Finding the biaxial strain in the (0001) plane that gives LiPF6 (R-3) a chosen volume per atom

At which biaxial strain in the (0001) plane does the volume per atom of LiPF6 (R-3) come to 11.721 Å³, within 0.030 Å³? I used PET-OMAD-S calculations in UPET to find out. The answer has to come from runs at 0, +1, +2 and +3 %, as I cannot run at any other setting.

A first calculation at 0 % gives 11.348 Å³.

The current value is too low. From physics, stretching a crystal usually gives it more volume. The next setting is therefore +2 %, and there the value is 11.716 Å³.

I accepted this value, since it lies within the tolerance, and made no further runs.